# Finding the pressure at which GeBiSbTe4 (R-3m) reaches a set density

Problem: at which pressure does the density of GeBiSbTe4 (R-3m) reach 7.168 g/cm³, within 0.050 g/cm³? Calculations with r2SCAN+rVV10 in VASP 6.6.1 answer this. The setting must be one of 0, 2, 4 and 8 GPa, as no other runs are possible.

A first calculation at 0 GPa yields 6.796 g/cm³. Here the value is too low. It is known that pressure raises the density, so 4 GPa is chosen next. The run gives 7.421 g/cm³. From the last two runs, a linear estimate gives about 2.4 GPa. Of the settings available, 2 GPa is nearest: 7.152 g/cm³. At 2 GPa the result is 7.152 g/cm³, which meets the target of 7.168 g/cm³. That took three runs in all.